# Surface energy across films with (11-20) faces

Which of 11 films with (11-20) faces has a surface energy of 0.49 J/m², within 0.07 J/m²? Candidates are calculated one at a time with PET-MAD-S 1.6 in UPET 0.3.1. Known mean nearest-neighbour distances of the candidates, taken from earlier calculations:

| candidate | crystal structure | film | mean nearest-neighbour distance (Å) |
|---|---|---|---|
| Al3AsP2(11-20) | P3m1 | 9.8 Å | 2.36 |
| AuPdSn2(11-20) | P-3m1 | 8.3 Å | 2.71 |
| ZrTiCS(11-20) | R3m | 8.4 Å | 2.23 |
| NbN(11-20) | NiAs type | 6.0 Å | 2.11 |
| InCuO2(11-20) | R3m | 7.0 Å | 1.95 |
| AlInCu2O4(11-20) | P-3m1 | 7.8 Å | 1.87 |
| SiC2(11-20) | P-3m1 | 7.3 Å | 1.59 |
| ScZnInO4(11-20) | R3m | 6.8 Å | 1.98 |
| SrCdF4(11-20) | R-3m | 4.0 Å | 2.27 |
| Cd2HgTe2Se(11-20) | P3m1 | 6.8 Å | 2.70 |
| In3Sb2As(11-20) | P3m1 | 9.0 Å | 2.72 |

Among films with (11-20) faces, a larger mean nearest-neighbour distance has mostly gone with a lower surface energy in earlier results, so the choice is made with that in mind.

SiC2(11-20) is calculated first and gives 1.88 J/m². Above target, so the next pick is SrCdF4(11-20), whose mean nearest-neighbour distance, 2.27 Å, is larger. Result: 0.53 J/m². Found it. This crystal meets the tolerance after two runs.